Calculations with Quantum ESPRESSO at the PBEsol level are employed to determine the share of Ga replaced by Al at which the lattice parameter c of Ga2O3 (R-3c) equals 13.45 Å within 0.02 Å. In practice this question can only be addressed at 0, 25, 50, 75 and 100 %, since these are the only settings at which runs are possible.

The first run, at 75 %, gives 13.10 Å. The result falls short of the target, but one run alone does not reveal which way to move, so a further calculation at 100 % follows and gives 12.99 Å. Reversing direction after a step the wrong way, the search continues at 25 % and obtains 13.32 Å. The last step went in the right direction but not far enough, so the next run is made further on, at 0 %, giving 13.44 Å. Since this meets the target of 13.45 Å within the tolerance, the search ended here, having required four runs in all.